**The density of Co (fcc) as a function of the share of Co replaced by Cu**

For Co (fcc), the aim is a density of 8.877 g/cm³, within 0.010 g/cm³, and the quantity to be varied is the share of Co replaced by Cu. The calculations were carried out at the EAM level in LAMMPS. Calculations are, however, available only at 0, 25, 50, 75 and 100 %, so the answer must be drawn from these settings alone.

The calculation at 75 % returns 8.901 g/cm³. As the value is above the target and the direction is not yet known, a second point is taken at 50 %, giving 8.899 g/cm³. The last step went in the right direction but not far enough, so the next run is at 25 %, further on. It gives 8.836 g/cm³. Between the neighbouring settings 25 % and 50 % the result passes through the target of 8.877 g/cm³, but neither setting brings it within the tolerance. The nearest result is that of 50 %, namely 8.899 g/cm³. Interpolating linearly, the target would be reached at approximately 41 %.